Target: a band gap of 1.01 eV, within 0.20 eV, among 16 crystals that contain gallium. Calculations are PBE+D3(BJ) in CP2K 2026.2, one candidate per run. Geometries: relaxed earlier with LDA, then kept fixed for these calculations.

Candidates with their mean atomic mass, known in advance:

```
candidate   structure  mean atomic mass (u)
Al3GaSbAs3         Cm                  62.1
GaCuO2            R3m                  41.3
Ga3AlAs4           Cc                  67.0
GaCuO2           P3m1                  41.3
Al2GaN3        P6_3mc                  27.6
GaP          wurtzite                  50.3
GaInSbAs         P3m1                  95.3
GaInSbAs          R3m                  95.3
NaGaO2           P3m1                  31.2
La2AlGaO6         R-3                  47.1
GaInSb2           R3m                 107.0
AlGa2InO6          R3                  37.7
GaB2AsN2           Cm                  32.4
Ga3AlAs4           Pm                  67.0
Al2GaInN4       P-42m                  36.8
Al5GaN6          P31m                  24.1
```

Earlier results for crystals that contain gallium show that those with a higher mean atomic mass mostly have a smaller band gap. I use this to choose the next candidate.

The first candidate is Al5GaN6, and its band gap comes out as 4.03 eV. To bring the value down I chose Ga3AlAs4 (Pm), whose mean atomic mass of 67.0 u is higher. Its result is 0.74 eV. By a straight line through the last two points, the target lies at a mean atomic mass of about 63.5 u. Of the candidates left, Al3GaSbAs3 is closest with 62.1 u. It gives 0.92 eV. Good enough: this crystal meets the target, and it took three runs.